### The pressure required for a given lattice parameter c of NiCu (R-3m)

The lattice parameter c of NiCu (R-3m) depends on the pressure. The setting at which it reaches 12.074 Å, within 0.006 Å, is located here by calculations with r2SCAN+rVV10 in the unnamed plane-wave code. It should be understood that results can be obtained solely at 0, 2, 4 and 6 GPa.

The search begins at 0 GPa, where the value obtained is 12.189 Å. At this stage the result is too high. It is known that pressure usually shortens the lattice parameters, and the search therefore moves to 2 GPa, where the value is 12.150 Å. According to a straight line through the last two points, the target lies at about 5.9 GPa. Of the available settings, 6 GPa is nearest. It yields 12.076 Å. The result is thus close enough to the target, and the search is complete after three runs.